# Screening single layers for a wanted value of effective hole mass

Here I look among 11 single layers for one with an effective hole mass of 0.271 mₑ within 0.030 mₑ, calculating each candidate in turn with PBE in VASP.

I start from the minimum direct gaps found in earlier calculations, listed here for each candidate.

| candidate | minimum direct gap (eV) |
|---|---|
| LiGaBr4 | 2.16 |
| InBr | 2.44 |
| SnI2 | 2.43 |
| GeTe | 0.93 |
| PtSnSe3S | 1.06 |
| HfS2 | 2.09 |
| GeI2 | 2.54 |
| GaSbSe3 | 1.08 |
| InCl | 2.81 |
| PbCl2 | 3.67 |
| Zr3Se2S4 | 0.99 |

Among single layers, a larger minimum direct gap has mostly gone with a larger effective hole mass in earlier results, and this guides my choice.

I start with InBr, whose effective hole mass comes out as 0.479 mₑ. The value is too high, so the next candidate is HfS2, with a smaller minimum direct gap of 2.09 eV. It yields 0.258 mₑ. The result is within the tolerance, so this is the crystal I wanted.